The question here is at which biaxial strain in the (001) plane the volume per atom of Ti2Si2SN4O (Cm) reaches 13.343 Å³, within 0.020 Å³. I answered it with PBE calculations in VASP. Keep in mind that we can run it at -1.5, -1, -0.5 and 0 %, and at no other setting.

The first run, at 0 %, gave 13.462 Å³.

Up to now the value is too high. It is known that stretching a crystal usually gives it more volume. Following that, the search moves on to -1 %, where the result is 13.218 Å³.

Going by a straight line through the last two points, the target should be reached near -0.49 %. The nearest available setting, -0.5 %, gave 13.342 Å³.

That meets the target within the tolerance, so there was no need to go further. In all, the search used three runs.